For Li3Sb (I4/mmm), we look for the share of Sb replaced by As that gives a density of 2.84 g/cm³ within 0.03 g/cm³. The density is calculated with PBEsol, using VASP. For this question, the set of allowed settings is fixed: 0, 33.3, 66.7 and 100 %.

The first setting tried is 66.7 %, which gives 3.06 g/cm³. The result is too high, and one point does not give a direction. A second run at 100 % gives 2.83 g/cm³. The value is close enough to the target of 2.84 g/cm³, so no further run is needed. Interpolated between the runs, the setting that gives exactly 2.84 g/cm³ is about 98.6 %.